The candidates are 9 sheets that contain cadmium, and the target is an energy above the bulk of 0.626 J/m², within 0.020 J/m². Calculations with LDA in CP2K treat them one at a time. Earlier calculations provide the mean nearest-neighbour distance of all candidates, as summarized below.

| candidate | form | mean nearest-neighbour distance (Å) |
|---|---|---|
| Cd2AsI | 2 layers | 2.6477 |
| CdI2 | single layer | 2.9616 |
| TiCdNiTe4 | 2 layers | 2.7035 |
| CdBr2 | 3 layers | 2.7585 |
| CdBiClO2 | single layer | 2.2152 |
| CdCl2 | single layer | 2.6184 |
| ZnCdBr2Cl2 | 2 layers | 2.5207 |
| MgCdCl4 | single layer | 2.5270 |
| CdSn3O4 | 2 layers | 2.1588 |

For sheets that contain cadmium, earlier results link a larger mean nearest-neighbour distance with a lower energy above the bulk in most cases, which indicates where to look next.

Calculation starts with ZnCdBr2Cl2, whose energy above the bulk comes out at 0.129 J/m². The next candidate, CdSn3O4, has a smaller mean nearest-neighbour distance of 2.1588 Å, chosen because the last result was too low. Its result is 0.633 J/m². This crystal meets the target of 0.626 J/m², so the search ends after two runs.